The question here is which of 10 crystals that contain aluminium has a band gap of 5.26 eV, within 0.10 eV. We calculate the band gap for one candidate at a time, using SCAN in VASP 6.6.1. The crystal structures had been relaxed with PBE before these calculations. Each candidate's mean atomic mass is already available and is shown in the table.

```
candidate    structure  mean atomic mass (u)
Al3Ga3In2N8        P-4                 39.49
V2AlC         P6_3/mmc                 35.22
AlGaInAs3         P3m1                 72.72
AlInO3             R32                 37.96
AlGa3In4N8          Pm                 50.47
Al3Ga2AsP4         R3m                 41.92
Al2CoPt         P4/mmm                 76.99
Al3GaO6            R-3                 24.67
Al2InBN4          Pmm2                 29.45
Al2Ga2Sb3As        R3m                 79.20
```

In crystals that contain aluminium, as earlier results show, the band gap mostly decreases as the mean atomic mass becomes higher. This served as our guide in the search.

First we calculate Al2Ga2Sb3As and obtain 0.00 eV. Since the value is too low, the next choice is Al3GaO6, with a lower mean atomic mass of 24.67 u. Its result is 5.33 eV. This is the crystal we were looking for, so the search ends here.